I want to know at what biaxial strain in the (0001) plane the mean nearest-neighbour distance of Al10Cu4Ru (R-3m) comes to 2.503 Å, within 0.001 Å, and I determine this from MACE-MPA-0 calculations run in MACE. My runs are limited to 0, +0.8, +1.6 and +2.4 %.

Starting point: 0 %, with a result of 2.509 Å. The first run was at the end of the setting range, and its value was too high. With only one direction left, I moved to +0.8 %, which gave 2.506 Å. From the last two runs, a linear estimate points to about +1.60 %, so I chose +1.6 % as the nearest available setting. It gives 2.503 Å. That is within tolerance, so I stopped there.